The question is this. Which of 14 crystals that contain oxygen has a minimum direct gap of 3.629 eV, within 0.100 eV? The minimum direct gap is calculated for one candidate at a time, with LDA in CP2K. Each structure had first been relaxed with a different method, r2SCAN. For every candidate, the mean atomic mass is already known. The table lists it.

```
candidate  structure  mean atomic mass (u)
MgCdO2        P4/nmm                 42.18
AlInCd2O5   P6_3/mmc                 49.62
TiSnO3          Amm2                 42.91
ScGe3H3O6        R3m                 27.84
K2ZrO3          Pnma                 36.24
FeSbO2F2        C2/c                 41.27
B6O             R-3m                 11.55
YScAl2O6       P-3m1                 28.38
MgTiO3           R-3                 24.03
KLaTiO4       P4/nmm                 41.41
LaCO            C2/m                 55.64
Sc2AlBiO6      P-6m2                 42.19
CaCO3           R-3c                 20.02
ZnCdSn2O6         R3                 51.12
```

The choice is guided by a trend. For crystals that contain oxygen, those with a higher mean atomic mass mostly show a smaller minimum direct gap. The starting candidate is CaCO3. The value obtained is 5.084 eV. The value is too high. A higher mean atomic mass is called for, so K2ZrO3 comes next (36.24 u). The result is 3.625 eV. The search is complete after two runs. This is the crystal sought.